Target electron affinity: candidates from films with (110) faces

This search goes through 13 films with (110) faces one at a time, calculating the electron affinity with PBEsol in VASP 6.6.1, until one reaches 3.69 eV within 0.10 eV. Values of band gap already calculated for the candidates:

| candidate | crystal structure | film | band gap (eV) |
|---|---|---|---|
| CuSi2N3(110) | Cmc2_1 | 9.5 Å | 2.188 |
| BP(110) | zinc blende | 14.4 Å | 0.263 |
| Al3Sb2P(110) | – | 13 Å, P at the surface | 0.519 |
| BaZnF4(110) | Cmc2_1 | 8.0 Å | 4.482 |
| AlP(110) | zinc blende | 13.6 Å | 0.939 |
| Na2BrCl(110) | P4/mmm | 5.8 Å | 4.705 |
| MgSiAs2(110) | I-42d | 8.4 Å | 0.854 |
| Cd2Ge2As3N(110) | – | 8 Å, N at the surface | 0.523 |
| ScCuSe2(110) | I-42d | 4.0 Å | 1.763 |
| Sc2AlGaN4(110) | P4/mmm | 6.5 Å | 0.282 |
| KTi2AlO6(110) | Amm2 | 6.4 Å | 0.566 |
| HfNF(110) | half-Heusler | 5.4 Å | 2.727 |
| MgTe(110) | rock salt | 8.4 Å | 0.870 |

For films with (110) faces, earlier data show a smaller electron affinity mostly accompanying a larger band gap. That trend informs which candidate comes next.

We begin with BaZnF4(110). Its electron affinity is calculated as 1.65 eV. Since that is too low, ScCuSe2(110) is run next for its smaller band gap (1.763 eV). It gives 3.75 eV. This is the crystal we were looking for, so the search stops here.